Suppose we need a crystal with a band gap of 1.7 eV, within 0.1 eV, from a set of 12 crystals that contain indium. Calculations with PBEsol in FLEUR are done for one candidate after another. All structures were first relaxed with HSE06 and then used as they were. Below we list the mean atomic mass of all candidates, which is already known.

```
candidate,structure,mean atomic mass (u)
LiInO2,R-3m,38
In2AgAuS4,I-4,83
InCdPS,R3m,73
LiInSe2,R-3m,70
NbInO4,P2/c,45
LiInS2,R-3m,46
CaMgInAgSe4,I-4,75
InAgO2,P6_3/mmc,64
InAgSe2,I-42d,95
InAgGeSe4,I-4,87
Zn2InCuS4,I-42m,55
InAgSeS,R3m,83
```

Earlier results for crystals that contain indium show that those with a higher mean atomic mass mostly have a smaller band gap. This guides the choice of the next candidate.

We begin with InAgO2, which gives 0.3 eV. Being below the target, this points to a lower mean atomic mass, so we try NbInO4 at 45 u. It yields 3.3 eV. The last two results, taken along a straight line, point to a mean atomic mass of about 55 u. Among those left, Zn2InCuS4 with 55 u is nearest, and it gives 0.7 eV. A straight line through the last two results puts the target at a mean atomic mass of about 51 u. Of the remaining candidates, LiInS2 comes nearest with 46 u, and it gives 1.6 eV. This is the crystal that was sought, so the search ends here.